Which of 9 crystals that contain zirconium has a longitudinal speed of sound of 7.86 km/s, within 0.20 km/s? The longitudinal speed of sound is calculated for one candidate at a time. The calculations use PET-OMat-S in UPET.

The table lists the mean atomic mass of each candidate. These values are already known.

```
candidate                  mean atomic mass (u)
ZrHfC (Pmn2_1)                               94
CsZr2P2 (I4/mmm)                             75
ZrV2C (Cmcm)                                 51
Zr2Hf3N5 (I4/mmm)                            79
ZrCo6Si2Ge4 (P-6m2)                          61
Cs2ZrPCl (P-6m2)                             85
Zr2Pd (I4/mmm)                               96
Zr2TiN3 (P2/m)                               45
SrZrO3 (cubic perovskite)                    45
```

Among crystals that contain zirconium, a higher mean atomic mass mostly goes with a lower longitudinal speed of sound. Earlier results show this. We use it to pick the next candidate. Zr2Hf3N5 is calculated first. The result is 6.19 km/s. This lies below the target. A lower mean atomic mass should help. ZrCo6Si2Ge4 is taken next, with a mean atomic mass of 61 u. The result is 6.31 km/s. That is too low. So the next crystal should have a lower mean atomic mass. The choice is Zr2TiN3, with a mean atomic mass of 45 u. It gives 7.93 km/s. This crystal meets the target of 7.86 km/s. The search is complete.